Here we have 14 crystals that contain cadmium, and we look for one with a formation energy of -0.6096 eV/atom, within 0.0900 eV/atom. The formation energy is calculated for one candidate at a time with r2SCAN in VASP 6.6.1.

The mean atomic mass is already known for every candidate. Here it is:

```
candidate             mean atomic mass (u)
Sc2Al3InCd3O12 (Cm)                   38.8
Mg3Zn2CdSe6 (P3m1)                    65.8
CdSe (zinc blende)                    95.7
Cd3SnTe4 (Imma)                      120.8
CdSiAsP (I2_12_12_1)                  61.6
MgCd7Se8 (P3m1)                       90.2
MgZn3Cd2S6 (P31m)                     53.1
Ca3CdF8 (Pm-3m)                       32.1
Cd4Te2SeS (P4/mmm)                   102.0
KCdP (P4/nmm)                         60.8
ZnCdHgS3 (P3m1)                       79.1
Mg2Cd4Te5S (Cm)                       97.4
ZnCd2SeS2 (Imm2)                      72.2
Cd8Te6SeS (Pmm2)                     111.0
```

Earlier results tell us something useful about crystals that contain cadmium: when the mean atomic mass is higher, the formation energy is mostly higher as well. This guides which candidate we pick.

1. We start with CdSe. Its formation energy comes out as -0.7526 eV/atom.
2. The value is below the target. We move to a higher mean atomic mass and pick Mg2Cd4Te5S, with 97.4 u, which gives -0.7793 eV/atom.
3. Here the rule of thumb fails, since Mg2Cd4Te5S gives a value further from the target. The mean atomic mass is not all that matters, so we keep searching. Since the result is too low, the next candidate should have a higher mean atomic mass. We take Cd8Te6SeS (111.0 u) and get -0.6011 eV/atom.

So this is the crystal we were looking for, and the search stops here after three runs.